Among 12 crystals of space group P3m1, one is sought whose mean nearest-neighbour distance is 1.8644 Å within 0.0300 Å. Calculations with rev-vdW-DF2 in VASP are run on one candidate after another.

The mean atomic mass of each candidate is known in advance and listed here.

| candidate | mean atomic mass (u) |
|---|---|
| Al2B4Sb3N3 | 42 |
| ScInSe3 | 79 |
| TaW3SeS7 | 86 |
| TiPt2Te3Se3 | 118 |
| W4Te3Se5 | 126 |
| GaInSbCl | 85 |
| ZrSn4Se2S8 | 65 |
| InB3P2N2 | 30 |
| HfMoSnSe6 | 96 |
| TaWSe2S2 | 98 |
| V4Te6SeS | 90 |
| GeSnC2 | 54 |

Earlier results for crystals of space group P3m1 show that those with a higher mean atomic mass mostly have a larger mean nearest-neighbour distance. We use this to choose the next candidate.

Candidate one is V4Te6SeS, which gives 2.6115 Å. That is too high, so next is a crystal with a lower mean atomic mass. This is InB3P2N2, at 30 u, and it gives 1.8614 Å. That fits the target of 1.8644 Å. The crystal is found after two runs.